For InSe (P6_3/mmc), the question is which biaxial strain in the (0001) plane gives a band gap of 0.523 eV within 0.040 eV. Each run is a PBE+D3 calculation in CP2K 2026.2. The entries for this crystal cover -4.5, -3, -1.5 and 0 % and no other settings.

First run: 0 %, giving 0.255 eV. Because the first run, at the end of the range, gave too low a value, all remaining candidates lie on one side. The next is -1.5 %, with a result of 0.524 eV. This satisfies the tolerance. No more settings are tried.